### Crystals of three elements: locating a target maximum zone-centre phonon frequency without LO shift

This entry seeks, among 12 crystals of three elements, one with a maximum zone-centre phonon frequency without LO shift of 144.5 cm⁻¹, within 10.0 cm⁻¹. The maximum zone-centre phonon frequency without LO shift is calculated for one candidate at a time with PET-OMat-S in UPET. Known values of mean atomic mass for all candidates are listed below.

```
candidate	structure	mean atomic mass (u)
Fe2Ni2Pt	I4mm	85
Ga2InSb3	P6_3mc	103
In6SbP5	P3m1	80
Mn3NiAs	P4/mmm	60
Ga3AlAs4	Amm2	67
GeSnSe2	R-3m	87
HfTi2C3	P-3m1	52
Al2NiCu5	R-3m	54
ZrNiGe	P6_3mc	74
W2MoSi6	Immm	70
SrAl2Ag	P4/mmm	62
TaNb2W5	I4/mmm	161
```

Among crystals of three elements, a higher mean atomic mass has mostly gone with a lower maximum zone-centre phonon frequency without LO shift in earlier results, and the search uses this to choose.

Starting with Mn3NiAs gives 441.6 cm⁻¹.

Too high a value calls for a higher mean atomic mass. The candidate GeSnSe2, with 87 u, is calculated next and gives 149.7 cm⁻¹.

That value meets the target of 144.5 cm⁻¹, so this crystal is the one looked for.